**The biaxial strain in the (001) plane needed for a chosen mean nearest-neighbour distance in Si5Ge3C2 (I-4m2)**

For Si5Ge3C2 (I-4m2), which biaxial strain in the (001) plane brings the mean nearest-neighbour distance to 2.1564 Å, within 0.0010 Å? We calculate it with PET-OMAD-S, using UPET. The available runs are at 0, +1, +2 and +3 % only.

The first calculation is at 0 %, and it gives 2.1365 Å.

So far the result is too low. The physics helps here: stretching a crystal usually moves its atoms apart. Following that, we run +2 % and obtain 2.1561 Å. The result matches 2.1564 Å within the tolerance, which ends the search after two runs.